The search covers 14 crystals with the zinc-blende structure. Target: a lattice parameter a of 5.88 Å, within 0.07 Å. Each candidate is calculated in turn, with revPBE in VASP.

The mean atomic mass of all candidates is already at hand:

| candidate | mean atomic mass (u) |
|---|---|
| CdSe | 95.69 |
| GaAs | 72.32 |
| HgS | 116.33 |
| MnS | 43.50 |
| CdS | 72.23 |
| ZnS | 48.72 |
| GaN | 41.87 |
| GaF | 44.36 |
| BAs | 42.87 |
| BeS | 20.54 |
| AlN | 20.49 |
| GaSb | 95.74 |
| GaGe | 71.18 |
| AlAs | 50.95 |

Earlier results for crystals with the zinc-blende structure show a trend. Those with a higher mean atomic mass mostly have a larger lattice parameter a. This guides the choice.

The search starts with GaF. The result is 5.77 Å. The result is too low. Next is ZnS, with a higher mean atomic mass (48.72 u). It gives 5.50 Å. The rule of thumb fails for ZnS. The result moved away from the target. The mean atomic mass is only a partial guide. Since the value is too low, we try GaGe, which has a higher mean atomic mass (71.18 u). Result: 5.85 Å. This is the crystal sought. The search ends.